**Searching among crystals of space group P2/c for a wanted transverse speed of sound**

Calculations with MACE-MPA-0 in MACE 0.3.16 are used to identify which of 8 crystals of space group P2/c reaches a transverse speed of sound of 3.35 km/s, within 0.04 km/s, by taking the candidates one at a time.

Each candidate's mean atomic mass, known beforehand, appears in the table that follows.

```
candidate	mean atomic mass (u)
Fe3NiPt	84.26
LaNbO4	49.30
LaTaO4	63.98
YNbO4	40.97
ZnTeO4	42.83
NbMoAs4	81.42
ScNbO4	33.64
TiAl4Mo	41.96
```

For crystals of space group P2/c, earlier results suggest that the mean atomic mass and the transverse speed of sound tend to move in opposite directions: a higher mean atomic mass mostly comes with a lower transverse speed of sound. This guides the choice of candidates. The search begins with ScNbO4, which yields 3.64 km/s. Because the last value is too high, the next candidate should have a higher mean atomic mass. ZnTeO4, at 42.83 u, is chosen and yields 2.94 km/s. Drawing a straight line through the two latest results, we expect the target near a mean atomic mass of 37.45 u. The closest remaining candidate is YNbO4 (40.97 u), which yields 3.34 km/s. Because this result meets the target of 3.35 km/s within the tolerance, this crystal is the one the search was after.